At what biaxial strain in the (0001) plane does Mg2AsI (R3m) reach a strain normal to the plane of 0.92 %, within 0.20 %? I addressed this with a series of PBE+D3(BJ) calculations in Quantum ESPRESSO 7.5. Calculations can be carried out only at the following settings: -3, -1.5, +1.5 and +3 %.

I started the search at −3 %, which gave 1.96 %.

It is known that a crystal that is stretched in a plane usually gets thinner across it. As my value so far was too high, I moved to −1.5 %, where the calculation gave 0.95 %. This is close enough to 0.92 % to fall within the tolerance, so no further runs were needed.